Matching a target minimum direct gap of As2Se3 (C2/m) through adjustment of the pressure

At which pressure does the minimum direct gap of As2Se3 (C2/m) come to 1.085 eV, within a tolerance of 0.010 eV? Calculations with GLLB-SC, carried out in GPAW, are used to answer this. The calculations were performed on crystal structures that had first been relaxed with HSE06+D3. Runs were possible at 0, 1.5, 3 and 4.5 GPa only, and the discussion below is confined to these settings.

The first calculation, at 0 GPa, gives 1.182 eV.

An extreme setting was chosen for the first run, and the result exceeds the target. Consequently the search is confined to one side of the range. The next run, at 3 GPa, returns 1.007 eV.

The straight line defined by the last two results crosses the target at roughly 1.7 GPa. The run at 1.5 GPa, the nearest setting, gives 1.086 eV.

The result agrees with the target of 1.085 eV to within the tolerance, so no further runs are required.